Which of 8 crystals with the half-Heusler structure that contain bismuth has a maximum zone-centre phonon frequency without LO shift of 121.45 cm⁻¹, within 2.00 cm⁻¹? We calculate the maximum zone-centre phonon frequency without LO shift with SevenNet-0 in SevenNet 0.13.0, one candidate at a time. For each candidate, the volume per atom is already known from earlier calculations:

```json
[
  {"candidate": "YNiBi", "volume per atom (Å³)": 22.9},
  {"candidate": "YPtBi", "volume per atom (Å³)": 25.6},
  {"candidate": "LiMgBi", "volume per atom (Å³)": 24.1},
  {"candidate": "MgCuBi", "volume per atom (Å³)": 22.4},
  {"candidate": "ScNiBi", "volume per atom (Å³)": 20.4},
  {"candidate": "MgHgBi", "volume per atom (Å³)": 28.8},
  {"candidate": "YRuBi", "volume per atom (Å³)": 24.3},
  {"candidate": "YPdBi", "volume per atom (Å³)": 25.5}
]
```

The choice follows a trend from earlier results for crystals with the half-Heusler structure that contain bismuth: those with a larger volume per atom mostly have a lower maximum zone-centre phonon frequency without LO shift. A first calculation for YRuBi yields 136.44 cm⁻¹. Too high, so we pick a crystal with a larger volume per atom, namely YPdBi at 25.5 Å³. It yields 120.53 cm⁻¹. This value meets the target of 121.45 cm⁻¹, so the search has found its crystal.